### Which of the films that contain titanium has the wanted electron affinity?

Task: among 8 films that contain titanium, find one with an electron affinity of 4.4 eV, within 0.1 eV. Each candidate is calculated separately with PBEsol+U in SIESTA 5.4.2. The crystal structures were relaxed beforehand with PBEsol, a different method from the one used for these values.

For each candidate, the band gap was obtained in earlier calculations. The values are collected here.

| candidate | crystal structure | film | band gap (eV) |
|---|---|---|---|
| TiSiO4(100) | Cmmm | 12.5 Å | 1.6 |
| ZrTiO4(010) | P2/c | 15.4 Å | 3.4 |
| HfTiO4(100) | Pmn2_1 | 5.8 Å | 4.4 |
| MgTi2O5(001) | Cmcm | 10.0 Å | 2.7 |
| TiGe2O6(001) | C2 | 17.3 Å | 3.9 |
| BaSrTiSnO6(100) | I-4 | 11.3 Å | 2.4 |
| TiSnO4(100) | Pmn2_1 | 9.2 Å | 1.4 |
| TiO2(110) | P4_2/mnm | 13.0 Å | 2.3 |

Earlier results for films that contain titanium show that those with a larger band gap mostly have a smaller electron affinity, and this guides the choice.

We start with TiSnO4(100). Its electron affinity comes out as 4.8 eV. Too high. A larger band gap is needed, so TiSiO4(100) (1.6 eV) is next, giving 6.1 eV. Moving to TiSiO4(100) took the value away from the target. Since band gap does not tell the whole story, the search continues. With the value above the target, TiGe2O6(001) is chosen for its larger band gap of 3.9 eV. It yields 4.2 eV. A straight line through the last two results puts the target at a band gap of about 3.7 eV. Among the candidates left, ZrTiO4(010) comes nearest (3.4 eV), and it gives 4.4 eV. Here the search ends, since this is the crystal we wanted.